Calculations with PBE in Quantum ESPRESSO 7.5 serve to determine the biaxial strain in the (001) plane at which CaWO4 (I4_1/a) reaches a mean nearest-neighbour distance of 1.9093 Å, within 0.0002 Å. Calculations can be carried out only at the following settings: -3, -2, -1 and 0 %.

The first run, at 0 %, gives 1.9097 Å. Physically, stretching a crystal usually moves its atoms apart. The value so far being too high, the next run uses -1 % and produces 1.9092 Å. This is within the tolerance of the target, and the search ends. Between the runs, interpolation puts the point of exactly 1.9093 Å at about -0.80 %.